**A wanted elastic constant C33 among crystals that contain titanium: work so far**

The task is to find, among 13 crystals that contain titanium, a crystal whose elastic constant C33 is 514.7 GPa to within 20.0 GPa. Each candidate is calculated separately using the unnamed plane-wave code with r2SCAN. Here are the known values of the formation energy for the candidates, taken from earlier calculations.

\begin{tabular}{lr}
\hline
candidate & formation energy (eV/atom) \\
\hline
TiAlMo2 (P4/mmm) & -0.1279 \\
TiWN (P3m1) & -0.8532 \\
Ti2V2Si4As3P (I4mm) & -0.5613 \\
Ti3Al2WC2 (P3m1) & -0.6861 \\
TiTaCN (P4/mmm) & -1.2217 \\
TiCu (P3m1) & 0.1132 \\
Hf2TiC2N (P3m1) & -1.3904 \\
TiNb2C3 (P-3m1) & -0.8306 \\
TiNb3 (P4/mmm) & 0.0364 \\
TiWC (P3m1) & -0.5588 \\
HfTiN2 (P4/mmm) & -1.8887 \\
TiAl6W (P4/mmm) & -0.3216 \\
Ti2Al5Mo (P4/mmm) & -0.3683 \\
\hline
\end{tabular}

To choose the next candidate, I relied on earlier results for crystals that contain titanium: in these, a higher formation energy mostly comes with a lower elastic constant C33.

The first calculation, for TiAlMo2, gives 341.8 GPa. Since the result is too low, I moved to Ti3Al2WC2, whose formation energy is lower at -0.6861 eV/atom. The result is 315.0 GPa. For Ti3Al2WC2 the value moved the wrong way, contrary to what the rule of thumb suggests. So the formation energy does not decide everything, and I carry on. Since the result is too low, I moved to Hf2TiC2N, whose formation energy is lower at -1.3904 eV/atom. The result is 517.5 GPa. This crystal is the one that matches the target of 514.7 GPa, so the search is complete.